**Mean nearest-neighbour distance of Ir5Ru (C2/m) and the strain along [001] under uniaxial stress required for a given value**

Which strain along [001] under uniaxial stress gives Ir5Ru (C2/m) a mean nearest-neighbour distance of 2.64 Å, to a tolerance of 0.01 Å? Runs with LDA in VASP settle the question. Runs can be performed only at -3.6, -2.4, -1.2 and 0 %.

The initial run is made at -1.2 % and gives 2.67 Å. The last value was too high, and stretching a crystal usually moves its atoms apart. Accordingly, -2.4 % is tried next and yields 2.65 Å. The result meets the target within the tolerance, and the search stops here, after two runs.